At what biaxial strain in the (001) plane does MgZnS2 (P-4m2) reach a volume per atom of 20.73 Å³, within 0.02 Å³? I addressed this with a series of SCAN calculations in VASP 6.6.1. Calculations can be carried out only at the following settings: -0.75, 0, +0.75 and +1.5 %.

The first run, at 0 %, gave 20.88 Å³. The value obtained so far was too high. Since stretching a crystal usually gives it more volume, I chose -0.75 % as the next setting, which gave 20.72 Å³. This lies within the tolerance around the target of 20.73 Å³, so I ended the search after two runs.